This search looked for the isotropic strain that gave Rb2InAgF6 (Fm-3m) a shortest interatomic distance of 2.073 Å, within 0.003 Å. The shortest interatomic distance was calculated with r2SCAN, using the unnamed code. Because runs were possible at -2.65, 0, +3.15 and +3.71 % only, the search was restricted to this set of settings.

A first run was made at -2.65 %. It gave 2.044 Å. At this point the value was too low. From physics, stretching the lattice lengthens the bonds. Following this, 0 % was run next and gave 2.073 Å. As this was close enough to 2.073 Å, the search was finished.